Finding the pressure that gives ScAl2InN4 (P3m1) a target lattice parameter c

At what pressure does ScAl2InN4 (P3m1) reach a lattice parameter c of 10.57 Å, to within 0.01 Å? Calculations with PBEsol in the unnamed plane-wave code can settle this. For this one, runs can be done at 0, 1.5, 3 and 4.5 GPa and nowhere in between.

A first calculation at 0 GPa comes out at 10.63 Å.

The value so far is too high. Since pressure usually shortens the lattice parameters, the next setting to try is 3 GPa, and that gives 10.57 Å. The result is within the tolerance around the target, which ends the search after two runs.